### Selection from crystals of three elements by mean nearest-neighbour distance

Which of 9 crystals of three elements has a mean nearest-neighbour distance of 2.551 Å, within 0.030 Å, is examined here with PBE+D3 in Quantum ESPRESSO, the mean nearest-neighbour distance being calculated for one candidate at a time.

The table below lists the known mean atomic mass of each candidate.

```
candidate         structure  mean atomic mass (u)
Zn3CdSe4              P-43m                 78.05
BiBrO                P4/nmm                101.63
MgIn2O4              spinel                 45.42
BaLiCl3    cubic perovskite                 50.12
Zn4HgTe5               Imm2                110.01
Al4P3N                P-43m                 26.86
Sb2TeSe2                R3m                105.81
BiIO                 P4/nmm                117.29
Cd4HgTe5               Imm2                128.82
```

For crystals of three elements, it is known from earlier results that the mean nearest-neighbour distance is mostly larger where the mean atomic mass is higher. This relation served as a guide in the search.

1. The search is begun with Al4P3N, giving 2.126 Å.
2. This result is too low, so a crystal with a higher mean atomic mass is taken next: Zn3CdSe4, with a mean atomic mass of 78.05 u. It gives 2.482 Å.
3. The value is too low, and BiBrO, having a higher mean atomic mass of 101.63 u, is therefore examined. It gives 2.628 Å.

No further crystal was identified. From the results obtained so far and the rule used to guide the search, the desired crystal is expected to have a mean atomic mass between 78.05 u and 101.63 u, yet none of the remaining candidates falls in this interval. The closest value was found for Zn3CdSe4, at 2.482 Å.